Here 10 crystals of space group Fm-3m are searched for a volume per atom of 19.1 Å³, within 0.7 Å³, with one candidate at a time calculated by PBEsol in GPAW 26.7.0. For every candidate the mean atomic mass is already known, as listed below.

```
candidate,mean atomic mass (u)
Ba2CdOsC6,65
Ba2ZrMoO6,56
K2AuWF6,57
Mg2TaFeO6,38
GeAsO3,39
K2LiBiI6,106
Rb2MnF6,38
Cs2GaAgCl6,66
Cs2HgBiF6,79
Cs2IrCl6,75
```

The choice is guided by earlier results for crystals of space group Fm-3m: in these, a higher mean atomic mass mostly comes with a larger volume per atom.

1. To begin with, Ba2CdOsC6 is calculated and yields 15.9 Å³.
2. The value falls short, so the choice falls on a higher mean atomic mass: Cs2IrCl6 (75 u) yields 28.7 Å³.
3. A straight line through the last two results puts the target at a mean atomic mass of about 68 u. Of those left, Cs2GaAgCl6 comes nearest (66 u), and it gives 26.1 Å³.

Taken together, the results so far and the rule guiding the search place the sought crystal at a mean atomic mass between 65 u and 66 u. None of the candidates not yet computed falls in that range, so the search closes after three runs without a match. The nearest value came from Ba2CdOsC6, at 15.9 Å³.